Target: a band gap of 1.232 eV, within 0.050 eV. Candidates: 12 crystals of space group C2/m that contain tellurium. Each is calculated in turn with PBEsol in Quantum ESPRESSO.

The volume per atom of each candidate is known from earlier calculations. The table lists them.

```
candidate  volume per atom (Å³)
Pb2TeS                    29.35
Rb2TeSe4                  31.17
CdPb3Te4                  31.67
Rh3Te4                    21.68
Cr5Te8                    23.84
V2TeSe                    18.01
K3LaY2Te6                 35.30
K3La2YTe6                 36.43
CdPb4Te5                  31.98
W5Te8                     23.25
HgPdPtTe3                 24.03
Pb4TeSe3                  29.51
```

For crystals of space group C2/m that contain tellurium, volume per atom and band gap mostly rise together: a larger volume per atom, a larger band gap. This guides which candidate comes next.

Rh3Te4 is calculated first. It gives 0.000 eV. That is too low. So the next candidate has a larger volume per atom: K3La2YTe6, with 36.43 Å³. It gives 1.362 eV. By a straight line through the two latest results, the target lies near a volume per atom of 35.02 Å³. K3LaY2Te6 is closest among the rest, at 35.30 Å³, and gives 1.238 eV. This crystal meets the target. Done.